## Search among crystals that contain gallium for a target Debye temperature

Calculations with PET-OMAD-S in UPET 0.3.1 are made for one candidate at a time to find which of 11 crystals that contain gallium has a Debye temperature of 499 K to within 20 K. Values of mean atomic mass, available for all candidates, are given in the following table.

| candidate | mean atomic mass (u) |
|---|---|
| Y2AlGa3N6 (Cm) | 42 |
| AlGaIn2N4 (P3m1) | 48 |
| Ga3InSb4 (R3m) | 101 |
| GaRu2P (P2_1) | 76 |
| LiGaInPt (F-43m) | 97 |
| AlGa3O6 (R3) | 33 |
| Al3GaSb4 (Pm) | 80 |
| Sc3GaN4 (Pm-3m) | 33 |
| Ga3AsP2 (I-4m2) | 58 |
| LiAlGa (P6_3/mmc) | 35 |
| ScGaN2 (P3m1) | 36 |

Guiding rule, from earlier results for crystals that contain gallium: the mean atomic mass and the Debye temperature mostly move in opposite directions, so a higher mean atomic mass points to a lower Debye temperature.

AlGa3O6 is calculated first and gives 666 K. Since the result is above target, Ga3AsP2 is chosen for its higher mean atomic mass of 58 u. It gives 366 K. A straight line through the last two results puts the target at a mean atomic mass of about 47 u. Of the remaining candidates, AlGaIn2N4 (48 u) is nearest. It gives 475 K. The last two results, joined by a straight line, point to a mean atomic mass of roughly 46 u. Next: Y2AlGa3N6 (42 u), result 474 K. Y2AlGa3N6 deviates from the expected trend: its value moved away from the target. Mean atomic mass alone does not determine the outcome. Continuing. Since the result is below target, ScGaN2 is chosen for its lower mean atomic mass of 36 u. It gives 509 K. The search ends here with this crystal. Total: five runs.